Finding the biaxial strain in the (010) plane that gives Zn2CdHgS4 (Cm) a chosen minimum direct gap

This section describes a search: at which biaxial strain in the (010) plane does the minimum direct gap of Zn2CdHgS4 (Cm) come to 1.395 eV, within 0.004 eV? The calculations were done with r2SCAN, using GPAW. For this question the available settings are -3.6, -2.4, -1.2 and 0 %. Intermediate values cannot be run.

Our starting point is 0 %, which gives 1.316 eV. Since the first run, at the very edge of the range, fell short of the target, the search could only move one way. The run at -2.4 % followed and returned 1.380 eV. The result moved toward the target without reaching it. Going further, to -3.6 %, gives 1.397 eV. This meets the target of 1.395 eV within the tolerance, so no further runs are needed. If we interpolate between the runs, the setting for exactly 1.395 eV comes out at about -3.46 %.